Locating a target ionisation energy among films that contain selenium

The question here is which of 11 films that contain selenium has an ionisation energy of 8.2 eV, within 0.1 eV. The ionisation energy is calculated with r2SCAN in VASP, one candidate at a time.

Earlier calculations give the mean nearest-neighbour distance for every candidate, as listed in the following table.

```
candidate           crystal structure    film  mean nearest-neighbour distance (Å)
Ge4SnTe4Se(11-20)                 R3m   8.4 Å                                 2.73
MgHgSe2(11-20)                    R3m   4.3 Å                                 2.53
ZnCd2TeSe2(11-20)                P3m1   8.8 Å                                 2.54
Ge3Sn2Te4Se(11-20)                R3m   4.3 Å                                 2.75
PbSe(001)                   rock salt   9.2 Å                                 2.99
MgCdSeS(11-20)                   P3m1  10.4 Å                                 2.48
CdSe(110)                 zinc blende   4.4 Å                                 2.58
ZnSe(110)                 zinc blende  11.9 Å                                 2.41
Sn3TeSe2(100)                    Immm   4.4 Å                                 2.79
CdSeO4(100)                    Pmn2_1  13.1 Å                                 1.75
Mg2SeS(110)                    P4/mmm   8.0 Å                                 2.60
```

Since earlier results for films that contain selenium show that a larger mean nearest-neighbour distance mostly goes with a lower ionisation energy, this trend serves as a guide in the search. The search opens with Ge4SnTe4Se(11-20), whose ionisation energy is 4.9 eV. The value lies below the target, so the next candidate should have a smaller mean nearest-neighbour distance. We choose CdSeO4(100) (1.75 Å) and obtain 8.2 eV. That settles the search: this crystal is the one that was looked for.